The task is to find, among 12 crystals that contain nickel, a crystal whose mean nearest-neighbour distance is 2.53 Å, within 0.01 Å. Each candidate is calculated in turn with SevenNet-l3i5 as implemented in SevenNet. The following table gives the mean atomic mass, which is known for all candidates.

```
candidate           mean atomic mass (u)
MnCoNi2B4 (Pm)                     34.31
CoNi6Pd (P4/mmm)                   64.69
YNi2P2 (I4/mmm)                    53.65
Fe4Co3Ni (Pmm2)                    57.36
FeCoNiPd (Pmmm)                    69.97
CeAl2Ni (Cmcm)                     63.19
TiTaAl4Ni2 (Pmm2)                  56.77
Ni2RuGe (Heusler)                  72.77
NiCuAgSn (Pmn2_1)                  87.20
FeCoNi (Imm2)                      57.82
Ni3Ge (Cu3Au type)                 62.18
Ni5CuRu (P-6m2)                    65.44
```

For crystals that contain nickel, earlier results indicate that the mean nearest-neighbour distance is mostly larger when the mean atomic mass is higher. The search makes use of this. The search begins with YNi2P2. Its mean nearest-neighbour distance is 2.41 Å. The value falls short of the target, so we turn to a higher mean atomic mass and calculate Ni3Ge (62.18 u), which yields 2.52 Å. This crystal is therefore the one that was sought, and the search ends after two runs.